From 15 crystals of space group Cm, a crystal is to be identified whose band gap is 0.60 eV, within 0.10 eV. The band gap is obtained one candidate at a time from revPBE calculations in Quantum ESPRESSO. The geometries used here come from a relaxation carried out beforehand with PBEsol. The candidates are listed below together with their known mean atomic mass.

```json
[
  {"candidate": "SnTeSe", "mean atomic mass (u)": 108.4},
  {"candidate": "NbWAsP3", "mean atomic mass (u)": 74.1},
  {"candidate": "GaInN2", "mean atomic mass (u)": 53.1},
  {"candidate": "HfNbAs4", "mean atomic mass (u)": 95.2},
  {"candidate": "Sc3Al3In2N8", "mean atomic mass (u)": 34.8},
  {"candidate": "HfMoAs4", "mean atomic mass (u)": 95.7},
  {"candidate": "SrHfTaNbO8", "mean atomic mass (u)": 55.7},
  {"candidate": "ZrHfMo2N4", "mean atomic mass (u)": 64.7},
  {"candidate": "In5Ag3Au2Bi2", "mean atomic mass (u)": 142.5},
  {"candidate": "AlGaIn2As4", "mean atomic mass (u)": 78.3},
  {"candidate": "LaScTa2O8", "mean atomic mass (u)": 56.1},
  {"candidate": "Si7Sn", "mean atomic mass (u)": 39.4},
  {"candidate": "Si21GeSn2", "mean atomic mass (u)": 37.5},
  {"candidate": "HfCrAs4", "mean atomic mass (u)": 88.4},
  {"candidate": "MgGa2In2CdO8", "mean atomic mass (u)": 45.3}
]
```

The choice is guided by earlier results for crystals of space group Cm: where the mean atomic mass is higher, the band gap mostly takes a smaller value.

1. The first crystal calculated is MgGa2In2CdO8, with a result of 1.55 eV.
2. As the value exceeds the target, the next candidate should have a higher mean atomic mass. This is NbWAsP3, at 74.1 u, which gives 0.00 eV.
3. A straight line through the last two results puts the target at a mean atomic mass of about 63.0 u. Of the crystals left, ZrHfMo2N4 comes nearest, with 64.7 u. It gives 0.00 eV.
4. The result lies below the target. The next choice is therefore GaInN2, whose mean atomic mass of 53.1 u is lower. Its result is 0.57 eV.

This lies within the tolerance, and the crystal is accordingly the one sought.